# Which of the films that contain arsenic meets a target surface energy

The task is to find which of 13 films that contain arsenic has a surface energy of 1.006 J/m², to within 0.020 J/m². Calculations with SevenNet-l3i5 in SevenNet give the surface energy of one candidate at a time. Earlier calculations give the mean nearest-neighbour distance of each candidate, as the table below lists.

```
candidate	crystal structure	film	mean nearest-neighbour distance (Å)
Ga6As5P(010)	Cm	12.1 Å	2.42
In2SbAs(100)	P-4m2	11.4 Å	2.75
GaIn2As3(100)	Imm2	6.3 Å	2.55
GaAl3As4(010)	Cm	6.0 Å	2.45
AlInSbAs(11-20)	R3m	8.8 Å	2.58
BAs(110)	zinc blende	10.2 Å	2.05
Al2Ga3As5(010)	Cm	4.0 Å	2.42
Ta2AsP(010)	Imm2	5.1 Å	2.51
Ga2SbAs(11-20)	R3m	6.4 Å	2.51
InAs(110)	zinc blende	8.6 Å	2.67
Ga3SbAsP(11-20)	P3m1	6.1 Å	2.44
CoAuAs2(11-20)	P-3m1	5.8 Å	2.40
In5As4P(11-20)	R3m	8.6 Å	2.64
```

The choice follows a trend from earlier results for films that contain arsenic: those with a larger mean nearest-neighbour distance mostly have a lower surface energy. First in line is Ga6As5P(010), with a calculated surface energy of 0.534 J/m². Too low, so we pick a crystal with a smaller mean nearest-neighbour distance. The choice is CoAuAs2(11-20), at 2.40 Å, which gives 0.826 J/m². To raise the result, the next candidate is BAs(110), whose mean nearest-neighbour distance of 2.05 Å is smaller. It gives 1.018 J/m². The search therefore ends with this crystal, after three runs.